The question here is which biaxial strain in its plane brings the maximum zone-centre phonon frequency without LO shift of TiSe2 (single layer) to 227 cm⁻¹, within 3 cm⁻¹. We answer it with GFN1-xTB calculations in tblite. Results can be obtained for -3, -1.5, 0, +1.5 and +3 % and nothing in between.

To begin with, a run at +3 % gives 213 cm⁻¹.

The opening run sat at one end of the range of settings, and its value was too low. With only one direction left to explore, we move to +1.5 %, which produces 226 cm⁻¹. That does it. At +1.5 %, the result of 226 cm⁻¹ meets the target of 227 cm⁻¹, after two runs.